## Finding the pressure at which ZrRuPb2O6 (Fm-3m) reaches a set lattice parameter a

At which pressure does the lattice parameter a of ZrRuPb2O6 (Fm-3m) reach 8.159 Å, within 0.007 Å? We answer this with SevenNet-l3i5 calculations in SevenNet 0.13.0. The settings available for the runs are 0, 2, 4 and 8 GPa, and no others.

At 0 GPa, the first result is 8.179 Å. Because pressure usually shortens the lattice parameters and the current value is too high, the next setting to try is 4 GPa. This yields 8.115 Å. From the last two runs, a linear estimate points to 1.2 GPa. Rounding to the nearest available setting, we run at 2 GPa and obtain 8.146 Å. Neither 0 GPa nor 2 GPa gives a result within the tolerance, although the target of 8.159 Å lies between them and they are neighbours. The better of the two is 2 GPa with 8.146 Å. A straight line through both results crosses the target near 1.2 GPa.